The aim is to find the biaxial strain in the (0001) plane that gives Cu2AgSn (P-6m2) a volume per atom of 16.796 Å³, to within 0.030 Å³. Runs with LDA in CP2K settle the question. Runs are available only at the following settings: -1.6, -0.8, 0, +0.8 and +1.6 %.

The search starts at 0 %, which gives 16.934 Å³. So far the result is too high. It is known that stretching a crystal usually gives it more volume, which points the search toward -0.8 %. That run gives 16.783 Å³. That is within the tolerance of the target, so the search ends after two runs in total. By interpolation between the runs, 16.796 Å³ exactly corresponds to about -0.731 %.